Share of Si replaced by Sn and the density of Si3N4 (P6_3/m)

PET-MAD-S 1.6 calculations in UPET 0.3.1 locate the share of Si replaced by Sn that gives Si3N4 (P6_3/m) a density of 3.20 g/cm³, within 0.10 g/cm³. The available runs cover 0, 16.7, 66.7, 83.3 and 100 % and no settings in between.

Starting at 16.7 %, the result is 3.90 g/cm³. With the value too high and only one run done, we test 0 % to find the direction. It returns 3.20 g/cm³. That result meets the tolerance, and the search ends after two runs.